Which of 10 elemental crystals has an elastic constant C12 of 28.2 GPa, within 6.0 GPa? I worked through them one at a time with r2SCAN calculations in VASP 6.6.1.

Earlier calculations give the volume per atom of each candidate, listed in the table below.

```
candidate     volume per atom (Å³)
Pb (diamond)                 41.92
Cu (bcc)                     11.51
Fe (hcp)                      9.88
Cu (hcp)                     11.50
Mg (fcc)                     22.52
Te (P3_221)                  36.14
Co (bcc)                     10.96
Hf (hcp)                     22.23
Pb (fcc)                     31.19
Y (fcc)                      33.17
```

In earlier results for elemental crystals, the ones with a larger volume per atom mostly had a lower elastic constant C12, which is what I used here.

I started with Pb (fcc), which gives 40.4 GPa. Since the value is too high, the next choice is Y, whose volume per atom is larger at 33.17 Å³. The result is 32.1 GPa. So this crystal is the answer, after two runs.